At which share of Al replaced by Ge does the density of states near the Fermi level of TaNbAl6 (C2/m) reach 0.185 states/eV per atom, within 0.004 states/eV per atom? PBE calculations in VASP 6.6.1 answer this. No setting other than 0, 2.78, 5.56 and 8.33 % can be run.

The run at 0 % comes first and returns 0.173 states/eV per atom.

An extreme setting was tried first. Its result falls short of the target, which leaves settings on one side only. Next: 2.78 %, with 0.195 states/eV per atom.

Result: no suitable setting. The target 0.185 states/eV per atom falls between the results of the adjacent settings 0 % and 2.78 %, both outside the tolerance. Best is 2.78 %, with 0.195 states/eV per atom, and a linear estimate gives about 1.5 %.